The task is to find the share of Mg replaced by Li at which Mg5ZnO6 (Amm2) has a maximum gap near the Fermi level of 3.089 eV, to within 0.030 eV. Each run uses r2SCAN in the unnamed code. Runs can only be done at 0, 3.33, 5 and 10 %. Nothing in between is available.

At 3.33 %, the first calculation yields 2.961 eV.

Too low so far, and one run alone gives no direction. At 5 %, the second run yields 3.083 eV. That is close enough to the target of 3.089 eV, so the search stops here after two runs.